At which pressure does the lattice parameter c of SiO2 (C222_1) come to 8.207 Å, within 0.020 Å? This is determined by calculations with r2SCAN in the unnamed code. No settings other than 0, 1.5, 3 and 4.5 GPa can be run.

Starting at 4.5 GPa, the result is 7.792 Å. The result so far is too low, and pressure usually shortens the lattice parameters. On that basis the search continues with 3 GPa, which returns 7.881 Å. The change was in the right direction but too small, so 0 GPa is run next and gives 8.209 Å. The search ends here, since the result is close enough to the target. Total: three runs.

For reference, the following table gives every run made so far, in chronological order.

| pressure (GPa) | c (Å) |
|---|---|
| 4.5 | 7.792 |
| 3 | 7.881 |
| 0 | 8.209 |